## Finding a given effective electron mass among crystals of two elements

We look for an effective electron mass of 0.27 mₑ, within 0.02 mₑ, among 14 crystals of two elements. Each candidate gets its own PBEsol calculation in VASP 6.6.1.

Earlier calculations give the band gap for each candidate. The values are listed below.

| candidate | structure | band gap (eV) |
|---|---|---|
| Ga2O3 | Cmc2_1 | 2.507 |
| Si3Ge4 | R3m | 0.337 |
| RbH | rock salt | 2.692 |
| ZnO | P4_2/mnm | 0.686 |
| Cs2S3 | Cmc2_1 | 1.328 |
| SiO2 | Ima2 | 5.696 |
| SnF2 | P4_12_12 | 3.099 |
| BaS2 | I4/mmm | 1.117 |
| SiGe | zinc blende | 0.462 |
| AlAs | zinc blende | 1.339 |
| Bi2O3 | P2_1/c | 2.134 |
| KF | rock salt | 6.127 |
| PbF2 | fluorite | 4.299 |
| Rb2Se | antifluorite | 1.808 |

For crystals of two elements, band gap and effective electron mass mostly rise together in earlier results. A larger band gap thus points to a larger effective electron mass. This rule is limited to crystals of two elements.

1. The search begins with PbF2. The result is 0.68 mₑ.
2. This is too high. The next candidate should have a smaller band gap. BaS2, at 1.117 eV, gives 0.50 mₑ.
3. Too high. Next comes Si3Ge4, whose band gap is smaller at 0.337 eV. Its result is 0.25 mₑ.

This is within the tolerance. The search is complete.